This search concerns PdTe2 (CdI2 type): which biaxial strain in the (0001) plane brings its Fermi velocity to 6.54 ×10⁵ m/s, within 0.02 ×10⁵ m/s? Each run is a calculation with PBEsol in VASP. The runs are restricted to the settings 0, +1.2, +2.4 and +3.6 %. Intermediate values cannot be computed.

The first run, at 0 %, gives 6.69 ×10⁵ m/s. Since the first run was made at an extreme setting and returned a value that was too high, the search can continue in one direction only. The next run used +2.4 % and gave 6.42 ×10⁵ m/s. By a linear estimate from the last two runs, the target lies near +1.3 %. The closest available setting, +1.2 %, gives 6.55 ×10⁵ m/s. The result lies within the tolerance of the target value, so the search is complete after three runs.

A summary of the runs, in the sequence in which they were made, is given below.

```
strain (%)	mean Fermi velocity (×10⁵ m/s)
0	6.69
2.4	6.42
1.2	6.55
```